Volume per atom of Al3In2P5 (R3m) as a function of biaxial strain in the (0001) plane

Calculations with GFN1-xTB in tblite were used to determine the biaxial strain in the (0001) plane at which the volume per atom of Al3In2P5 (R3m) reaches 24.1 Å³, within 0.1 Å³. No settings other than -2, -1, 0, +1 and +2 % were considered in the calculations.

The search is started at 0 %, where 23.4 Å³ is obtained.

The next run used +1 %, which gave 23.7 Å³. This setting was chosen on the side indicated by physics, since stretching a crystal usually gives it more volume and the preceding value was too low.

The target is estimated at about +2.3 % by a straight line through the two latest runs. The nearest setting that can be used is +2 %, and it gives 24.1 Å³.

The deviation from the target is within the tolerance. The search was therefore closed.